At what biaxial strain in its plane is the mean nearest-neighbour distance of SnSe (single layer) 2.7454 Å, to within 0.0010 Å? We find out with SevenNet-0 calculations in SevenNet. Runs are possible only at -1, 0, +1 and +2 %.

A run at 0 % opens the search with 2.7365 Å. That is too low. One run does not show which way to go, so a second run follows at +1 %. It gives 2.7264 Å. By a straight line through the two latest runs, the target falls at about −0.9 %. The closest setting, −1 %, yields 2.7460 Å. With this result inside the tolerance, the search ends. It takes three runs in all.